### AuHO2 (single layer): strain along a shortest lattice vector under uniaxial stress for a specified minimum direct gap

At which strain along a shortest lattice vector under uniaxial stress does AuHO2 (single layer) have a minimum direct gap of 1.60 eV, within 0.02 eV? This is determined with PBEsol calculations in Quantum ESPRESSO. Crystal structures were relaxed beforehand with PBE. Permitted settings for the runs are -1.5, -0.75, 0, +0.75 and +1.5 %. Intermediate values are not available.

The first run, at +0.75 %, gives 1.67 eV. This is too high, and one run does not show which direction lowers it. A second run at +1.5 % gives 1.59 eV. The target is met within the tolerance, which ends the search. The interpolated setting for exactly 1.60 eV is about +1.406 %.